The aim was to find which of 15 crystals that contain zinc had a band gap of 0.8 eV, within 0.1 eV. The band gap was calculated for one candidate at a time with WC in GPAW 26.7.0. The calculations used structures relaxed beforehand with PBE. Known values of the mean atomic mass for the candidates were as follows.

```
candidate    structure  mean atomic mass (u)
ZnPbCl6            R-3                  60.7
K4ZnP2            R-3m                  40.5
ZnGa2PbO6        P-6m2                  50.8
Zn6Al3GaO12         Pm                  33.4
TiZnBi2O6         P4mm                  62.7
MgZn3O4           Amm2                  35.6
CaZn3S4           Amm2                  45.6
ZnSeO4            P2/c                  34.7
Na2ZnGe           Cmcm                  46.0
Zn4TeSe2S        I-42m                  72.4
ZnBeO2            P3m1                  26.6
MgZnO2          Pmn2_1                  30.4
Zn2P2O7           C2/m                  27.7
Zn2HgSn3P6       P-4m2                  72.8
La2Zn17           R-3m                  73.1
```

The choice of candidates followed a trend seen in earlier results for crystals that contain zinc: where the mean atomic mass was higher, the band gap was mostly smaller.

The first calculation, for Zn2HgSn3P6, returned 0.0 eV. Below target, so the search moved to a lower mean atomic mass: ZnPbCl6 (60.7 u) gave 0.8 eV. It matched 0.8 eV within the tolerance, which identified it as the crystal looked for. The search took two runs.